This example asks at which pressure the minimum direct gap of KTaO3 (cubic perovskite) equals 2.80 eV, to within 0.01 eV. We answer it by calculations in FLEUR with PBEsol. Calculations are available only at the following settings: 0, 5, 10, 15 and 20 GPa.

We start at 0 GPa and obtain 2.74 eV. Since the first run already sat at one end of the range of settings and its value was too low, the remaining candidates all lie on one side of it. Of these, 5 GPa comes next, and it gives 2.77 eV. Taking the last two runs and joining them with a straight line, we expect the target at roughly 10.0 GPa. The closest available setting, 10 GPa, gives 2.80 eV. This is within the tolerance of the target, so the search ends here.